### The share of Si replaced by Ge that brings CoSi (P2_13) to a chosen volume per atom

At what share of Si replaced by Ge does the volume per atom of CoSi (P2_13) reach 11.5 Å³, within 0.1 Å³? Calculations with vdW-DF-cx in SIESTA answer the question. Runs were possible at a fixed set of values, namely 0, 25, 50, 75 and 100 %.

We start at 25 %. The result is 11.1 Å³. So far the value is too low. To learn which way to move, we also run at 50 %. That gives 11.5 Å³. This meets the target closely enough, and the search ends.